Finding the share of Ga replaced by Al that gives GaP (wurtzite) the wanted density

Which share of Ga replaced by Al gives GaP (wurtzite) a density of 3.5 g/cm³, within 0.1 g/cm³? Calculations with PBEsol in GPAW settle this. We pick the answer from 0, 33.3, 66.7, 83.3 and 100 %, because those are the only settings we can run.

At 0 %, the first calculation yields 4.1 g/cm³.
We begin at the edge of the range and get a value that is too high. This leaves one direction open, so we continue with 33.3 % and obtain 3.5 g/cm³.
This meets the target of 3.5 g/cm³ within the tolerance, which ends the search after two runs.